Among 11 crystals that contain titanium, we look for one with a longitudinal speed of sound of 4.699 km/s ± 0.100 km/s. Candidates are calculated one by one with PET-OMat-S in UPET 0.3.1.

The candidates and their known mean atomic masses:

| candidate | structure | mean atomic mass (u) |
|---|---|---|
| TiNiPt | Imm2 | 101 |
| HfTiS4 | Pc | 59 |
| Ti6AgAu | Fm-3m | 74 |
| TiVMnCu | P4mm | 54 |
| TiTaMo | P3m1 | 108 |
| TiTaNbMo3 | Cmm2 | 102 |
| TiCo6Si6 | P6/mmm | 44 |
| Hf3Ti5N8 | P2/m | 55 |
| Ti4P2IBr | P-6m2 | 58 |
| Ti4WCN4 | P3m1 | 44 |
| HfTi5Cr2N8 | I4/mmm | 40 |

In earlier results on crystals that contain titanium, the longitudinal speed of sound was mostly lower for those with a higher mean atomic mass. This trend guides the choice.

The first candidate is TiCo6Si6, with a longitudinal speed of sound of 7.801 km/s.

The result lies above the target. A crystal with a higher mean atomic mass comes next, TiNiPt (101 u), and gives 4.754 km/s.

This crystal is the one that was looked for, so the search ends after two runs.